Calculations with MACE-MPA-0 in MACE 0.3.16 are made for one candidate at a time to find which of 11 crystals of 5 elements has a Young's modulus of 83.08 GPa to within 9.00 GPa.

Earlier calculations give the following values of volume per atom for the candidates.

```
candidate,structure,volume per atom (Å³)
YTaSiGeO8,I-4m2,11.912
ZnCu2SiSe2S2,C2,20.124
ScAl3Ga2B2N8,Cm,9.944
Rb2KTa2NbO9,P3m1,13.735
Zr3HfTe2S2O4,P1,16.825
ZrHf2TiC2N2,P4/mmm,11.685
Bi2Sb2Te4SeS,Cm,33.523
ZnCoCu4Pb2Se8,Amm2,24.267
Al2In2CdHgO8,Pm,12.821
NiPtRu2Si3Ge,Pm,14.116
MgAl3GaCuO8,R3m,10.002
```

For crystals of 5 elements, earlier results link a larger volume per atom to a mostly lower Young's modulus. The next candidate is chosen on that basis.

1. The search begins with YTaSiGeO8, for which the result is 185.43 GPa.
2. Since the result is above target, Zr3HfTe2S2O4 is chosen for its larger volume per atom of 16.825 Å³. It gives 93.95 GPa.
3. A straight line through the two latest points meets the target near a volume per atom of 17.409 Å³, so ZnCu2SiSe2S2 (20.124 Å³) is chosen. Result: 70.61 GPa.

Status after three runs: no crystal found. The results and the search rule place the volume per atom of the wanted crystal between 16.825 Å³ and 20.124 Å³, and no remaining candidate has a volume per atom there. Closest so far: Zr3HfTe2S2O4, with 93.95 GPa.